We sought the biaxial strain in the (0001) plane at which the mean nearest-neighbour distance of Si3Ge (P3m1) reached 2.410 Å to within 0.003 Å, using PBE calculations in GPAW. The search was limited to the settings for which runs were possible, namely -2.4, -1.2, 0, +1.2 and +2.4 %.

The first run, at 0 %, gave 2.394 Å.

The value was too low. Since stretching a crystal usually moves its atoms apart, the next run used +2.4 %, which gave 2.410 Å. This met the target of 2.410 Å within the tolerance after two runs in total.